The aim of this series is to determine at which biaxial strain in the (0001) plane the volume per atom of ZrB2 (P6/mmm) reaches 9.7 Å³, within 0.1 Å³. Calculations with PBE in GPAW are used to answer this. Runs are possible at -3.6, -2.4, -1.2 and 0 % and at no other settings.

The initial run was made at 0 % and produced 10.2 Å³. The value obtained so far is too high. Since stretching a crystal usually gives it more volume, the next run was made at -1.2 %, which gives 10.1 Å³. The direction of the last step was correct, but its size was not sufficient. Proceeding further to -2.4 % gave 9.9 Å³. A linear estimate from the last two results places the target at about -3.6 %. The run was made at -3.6 %, the closest setting available, and yielded 9.7 Å³. This lies within the tolerance of the target, and the search is concluded after four runs.